Exercise: at which biaxial strain in the (0001) plane does the density of SiGe2Sn (R3m) reach 4.718 g/cm³, within 0.010 g/cm³? Calculations with PBE in CP2K answer this. Only the settings -3, -2, -1 and 0 % can be used for runs.

The first run, at 0 %, gives 4.641 g/cm³. The value is too low. We know that stretching a crystal usually lowers its density, so −2 % is the setting to try, and it yields 4.790 g/cm³.

A straight line through the last two runs reaches the target at about −1.0 %. The nearest available setting is −1 %, which gives 4.716 g/cm³. This lies within the tolerance, so the search ends after three runs.